Here is how I looked for the biaxial strain in the (11-20) plane that brings the strain normal to the plane of GeSnSe2 (R-3m) to 2.125 %, within 0.200 %. All runs used PBE in GPAW 26.7.0. The setup allows runs at -3, -1.5, +1.5 and +3 %, but not at any other setting.

The first run, at +3 %, gave -1.804 %. With the current value too low, and given that a crystal that is stretched in a plane usually gets thinner across it, the sensible next step was +1.5 %. It produced -0.920 %.

Going by a straight line through the last two points, about -3.7 % should hit the target. The nearest setting, -3 %, gave 2.026 %. With that, the target of 2.125 % is met within the tolerance, and the search is done.